### Searching films with (100) faces that contain oxygen for a target electron affinity

Among 10 films with (100) faces that contain oxygen, the workflow searches for one with an electron affinity of 1.5 eV within 0.1 eV. The electron affinity is obtained from PBE0@PBE calculations in GPAW, one candidate at a time. The calculations start from structures that were relaxed earlier with PBEsol.

Before the search begins, the band gap of each candidate is taken from earlier calculations and listed in the table that follows.

```
candidate        crystal structure    film  band gap (eV)
BaSeO3(100)                 P2_1/m   8.9 Å            5.9
Hf3SiO8(100)                  Cmmm   9.9 Å            4.5
Li3Al2GaO6(100)               C2/m  13.0 Å            4.9
Nb2O5(100)                    Pmmn   9.5 Å            4.7
GeSnO4(100)                P-42_1m   6.9 Å            4.1
Ga2O3(100)                    C2/m   6.0 Å            4.7
ZrO2(100)                 P4_2/nmc   3.6 Å            6.1
Mg5ZnO6(100)                  C2/m  19.0 Å            5.6
Zr4HfO10(100)                 I4/m   8.0 Å            3.1
LaTaSi2O8(100)               I-4m2   6.9 Å            5.8
```

Earlier results for films with (100) faces that contain oxygen show that those with a larger band gap mostly have a smaller electron affinity. The next candidate is chosen with this in mind. The search begins with GeSnO4(100), which gives 5.6 eV. To bring the value down, the next candidate should have a larger band gap. The choice is ZrO2(100), at 6.1 eV, which gives 1.5 eV. This time the calculation gives 1.5 eV for ZrO2(100), which meets the target, so the search stops here.